The question for Al3GaP4 (P-43m) is at which biaxial strain in the (111) plane its in-plane stress reaches −3.21 GPa, within 0.30 GPa. We answer it with PET-OMat-S calculations in UPET. Keep in mind that the calculations can only be done at -1.6, -0.8, +0.8 and +1.6 %.

We start at −0.8 % and get −1.48 GPa. So far the result is too high. We know that more stretching needs more tensile stress, so that points to −1.6 % as the next setting. It gives −3.03 GPa. That is inside the tolerance, so the search stops here after two runs.